### Locating, among films with (11-20) faces, a crystal of given ionisation energy

The question here is which of 14 films with (11-20) faces has an ionisation energy of 4.29 eV, to within 0.08 eV. I calculated the ionisation energy of the candidates one after another with PBEsol, using GPAW 26.7.0.

Table 1 lists the band gap of each candidate, taken from earlier calculations.

```
candidate        crystal structure              film  band gap (eV)
GaP(11-20)                wurtzite             3.9 Å            1.9
LiCuBrCl(11-20)               P3m1            15.5 Å            1.9
ScAgS2(11-20)                  R3m             7.4 Å            1.6
Ge(11-20)                      R-3  12.3 Å, H-capped            0.3
InBAs2(11-20)                  R3m             3.8 Å            1.1
AlP(11-20)                wurtzite             3.9 Å            2.2
AlBN2(11-20)                  P3m1             7.1 Å            2.5
CaCdF4(11-20)                 R-3m             3.8 Å            4.4
Hg2SeS(11-20)                 P3m1             8.5 Å            0.9
Ga2SbAs(11-20)                 R3m             4.2 Å            1.2
MgZn2S3(11-20)                P3m1             7.7 Å            2.7
Sr2PH(11-20)                  P3m1             4.4 Å            1.4
LiInTe2(11-20)                P3m1             6.8 Å            1.2
MgCd2AsP(11-20)               P3m1             4.2 Å            0.9
```

Among films with (11-20) faces, a larger band gap has in earlier calculations mostly gone together with a higher ionisation energy, and I relied on this to choose the next candidate. I started the search with Hg2SeS(11-20), whose ionisation energy came out as 5.58 eV. The result lies above the target, which calls for a smaller band gap. I took Ge(11-20), at 0.3 eV, and its calculation gave 4.26 eV. This crystal is therefore the one I was looking for.